Using VASP 6.6.1 at the r2SCAN+D4 level, we search for the biaxial strain in the (0001) plane that brings the volume per atom of CaH2O2 (P-3m1) to 11.2 Å³ within 0.1 Å³. Within this study, simulations are restricted to 0, +1.5, +3 and +4.5 %.

At +3 %, the initial calculation yields 11.0 Å³.

At this stage the result is too low. It is known that stretching a crystal usually gives it more volume. The search therefore moves to +4.5 %, which yields 11.3 Å³.

This value is within the tolerance, and the search stops here after two runs.